Finding the strain along [0001] under uniaxial stress that gives Si6Ge5Sn (P3m1) a chosen transverse strain

In this part I wanted to find out at which strain along [0001] under uniaxial stress the transverse strain of Si6Ge5Sn (P3m1) reaches 0.388 %, within 0.040 %. To answer this I ran calculations with PET-OMat-S in UPET 0.3.1. I could only run the calculations at -2, -1, +1 and +2 %.

For a starting point I chose +1 %. This gave -0.175 %. Because a crystal that is stretched in one direction usually shrinks across it, and my value was too low, I tried -2 % next and obtained 0.387 %. Since this lies within the tolerance, I took it as the final result and stopped.